Among 11 crystals of four elements, the one with a maximum zone-centre phonon frequency without LO shift of 183.29 cm⁻¹ is to be found, to within 10.00 cm⁻¹. The candidates are calculated one at a time in UPET 0.3.1 with PET-OMAD-S. The mean atomic mass of each candidate is already known and is listed in the following table.

```
candidate    structure  mean atomic mass (u)
Zn2Cd2Te3S          Cm                  96.3
SnPb3Se2S2        Pmmm                 120.3
VInCd2As4          I-4                  86.3
AlGaIn2Sb4        Pmm2                 101.7
TaReWP3             Cm                 107.3
Y6ScGaN8          C2/m                  47.5
Sr2ScNbO6       P4/mmm                  40.9
ZnCd2Hg2S5          Cm                  85.2
Cs2Ba2BrCl5       Cmmm                  79.8
ZnInPTe            R3m                  84.7
WMoSiC            Pmm2                  80.0
```

Among crystals of four elements, a higher mean atomic mass has mostly been found together with a lower maximum zone-centre phonon frequency without LO shift in earlier results. The search is guided by this rule.

First, Zn2Cd2Te3S is calculated, and a value of 263.56 cm⁻¹ is found. A higher mean atomic mass should bring the value down, so TaReWP3 is chosen, with 107.3 u. Its result is 433.23 cm⁻¹. For TaReWP3, the result moved away from the target rather than towards it. It can be seen that mean atomic mass is not the only thing that matters. The search is therefore carried on. A higher mean atomic mass should bring the value down, so SnPb3Se2S2 is chosen, with 120.3 u. Its result is 188.07 cm⁻¹. This crystal is therefore the one that was looked for, and the search is complete.